To find a crystal among 14 crystals of three elements with a minimum direct gap of 1.361 eV, within 0.200 eV, the candidates were calculated one by one with HSE06@PBE, using GPAW 26.7.0. Prior to these calculations, PBEsol had been used to relax the crystal structures.

For all candidates, the mean atomic mass had already been established. It is listed below.

| candidate | structure | mean atomic mass (u) |
|---|---|---|
| Al7InN8 | P3m1 | 26.0 |
| KAlO2 | Fd-3m | 24.5 |
| ZnCd7Se8 | P3m1 | 92.8 |
| NaGaF4 | Cmcm | 28.1 |
| Na3AsS4 | P-43m | 34.0 |
| ZrHf3Se8 | P-4m2 | 104.9 |
| Al2SbP | R3m | 51.7 |
| GeSnO4 | I4_1md | 42.6 |
| SiGe3O8 | R-3 | 31.2 |
| Ta2PbO6 | P-31m | 73.9 |
| Ag5Cl4F | I4/mmm | 70.0 |
| Na2SO4 | Fddd | 20.3 |
| AlGaS3 | R-3 | 38.6 |
| InAlN2 | R3m | 42.5 |

Among crystals of three elements, earlier results had shown that a higher mean atomic mass was mostly accompanied by a smaller minimum direct gap. I used this to choose the next candidate. First, ZrHf3Se8 was calculated, with a result of 0.993 eV. This was too low, so a crystal with a lower mean atomic mass was tried next: ZnCd7Se8, with a mean atomic mass of 92.8 u. It gave 1.456 eV. This crystal met the target within the tolerance, which concluded the search after two runs.